Finding the biaxial strain in the (0001) plane that gives Li2Fe3TeO8 (P6_3mc) the wanted volume per atom

For Li2Fe3TeO8 (P6_3mc), the volume per atom should come to 11.1 Å³, within 0.1 Å³, and the task is to find the biaxial strain in the (0001) plane that does this. Calculations are made with PBE in VASP. Runs are possible only at the following settings: 0, +1.5, +3 and +4.5 %.

At +4.5 % the result is 11.5 Å³.

So far the result is too high. It is known that stretching a crystal usually gives it more volume. That points to +3 % as the next setting, and it gives 11.3 Å³.

Linearly, the last two runs point to about +1.5 %. The run at +1.5 %, as close as the settings allow, gives 11.1 Å³.

With this result inside the tolerance, the search is complete after three runs.